At what pressure does the lattice parameter a of SrTiO3 (P4mm) reach 3.934 Å within 0.006 Å? Runs with PBE+SOC in SIESTA settle this. Calculations are available only at 0, 5, 10, 15 and 20 GPa, so the answer must be chosen from these settings.

A first calculation at 20 GPa yields 3.819 Å. It is known that pressure usually shortens the lattice parameters. The present value is too low, so the search moves to 15 GPa and obtains 3.845 Å. From a linear estimate based on the last two runs, the target should lie near -2.1 GPa. The run at 0 GPa, the nearest available setting, gives 3.935 Å. This agrees with the target of 3.934 Å within the tolerance, so the search ends after three runs.